The mean nearest-neighbour distance of NaScO2 (R-3m) should reach 2.227 Å, within 0.003 Å. The biaxial strain in the (0001) plane needed for this is found by PBEsol calculations in VASP. Calculations are available only at 0, +1.5, +3 and +4.5 %.

We start at 0 % and obtain 2.201 Å. As the value is too low and stretching a crystal usually moves its atoms apart, the next run uses +3 %. The result is 2.234 Å.

The results at 0 % and +3 % bracket the target. A run at +1.5 %, between them, gives 2.217 Å. None of the available settings meets the target. The results for +1.5 % and +3 %, which are neighbours, enclose 2.227 Å but both lie outside the tolerance. Of the two, +3 % is closer, with 2.234 Å. Linear interpolation gives an estimate of about +2.4 %.